This part searches for a value of the shear strain between [010] and [001] that brings the mean nearest-neighbour distance of HfMoSi (Pnma) to 2.536 Å. Results within 0.002 Å count as a match. The method is PBEsol, and the program is VASP. The calculations can only be done at 0, +2.25, +4.5 and +6.75 %.

The first run, at +6.75 %, gives 2.520 Å. The first result, taken at the outermost setting, was under the target. The search can only move one way from there, so +2.25 % followed, giving 2.553 Å. A linear estimate from the last two runs puts the target near +4.6 %. The closest setting I can use is +4.5 %. The result there is 2.536 Å. This value is close enough to 2.536 Å. No further runs are needed.